Picking one of the crystals that contain tin by its formation energy

Goal: find, among 10 crystals that contain tin, one with a formation energy of -0.385 eV/atom (±0.050 eV/atom). Each candidate is calculated in turn with PBE+D3(BJ) in VASP.

Here are the candidates with their mean nearest-neighbour distance, taken from earlier calculations:

```
candidate          mean nearest-neighbour distance (Å)
HfSnCl8 (P2)                                     2.389
Sn4Te3S5 (Pm)                                    2.691
CuAu3Sn4 (P2/m)                                  2.735
VSn2Se3S3 (P3m1)                                 2.572
Ta4SnSe10 (R3m)                                  2.626
Sn2Te3S (P2/m)                                   2.882
Sn3Te2Se4 (P-3m1)                                2.815
MgSn5O6 (Cm)                                     2.130
CuSn2 (I4/mmm)                                   2.854
TaSnSe4 (C2/m)                                   2.638
```

Among crystals that contain tin, those with a larger mean nearest-neighbour distance have mostly had a higher formation energy in earlier results. That guides which candidate to try. The first candidate is MgSn5O6, with a formation energy of -1.519 eV/atom. Too low. A larger mean nearest-neighbour distance should help, so the next candidate is Ta4SnSe10, with a mean nearest-neighbour distance of 2.626 Å. It gives -0.635 eV/atom. Joining the last two results by a straight line, the target falls at a mean nearest-neighbour distance of about 2.766 Å. Next is CuAu3Sn4, at 2.735 Å: -0.158 eV/atom. By a linear estimate the target needs a mean nearest-neighbour distance of about 2.683 Å. I ran Sn4Te3S5 (2.691 Å), the nearest remaining, and got -0.326 eV/atom. Since the value is too high, the next candidate is TaSnSe4, whose mean nearest-neighbour distance is smaller (2.638 Å). Result: -0.561 eV/atom. The search stops here with no candidate found. Both the data so far and the guiding rule point to a mean nearest-neighbour distance between 2.638 Å and 2.691 Å. No untried crystal has one in that range. The closest after five runs was the value for Sn4Te3S5, -0.326 eV/atom.